Transverse strain of NiPt (P2) as a function of strain along [001] under uniaxial stress

This search seeks the strain along [001] under uniaxial stress at which the transverse strain of NiPt (P2) equals -0.485 % within 0.050 %, computed with MACE-MPA-0 in MACE 0.3.16. Calculations are available only at -1.6, -0.8, +0.8 and +1.6 %.

At -0.8 %, the result is 0.268 %.

With the value too high, the next step follows from physics: a crystal that is stretched in one direction usually shrinks across it. Hence +1.6 %, giving -0.506 %.

This satisfies the tolerance, and the search is complete after two runs.

By interpolation, the value -0.485 % itself corresponds to about +1.535 %.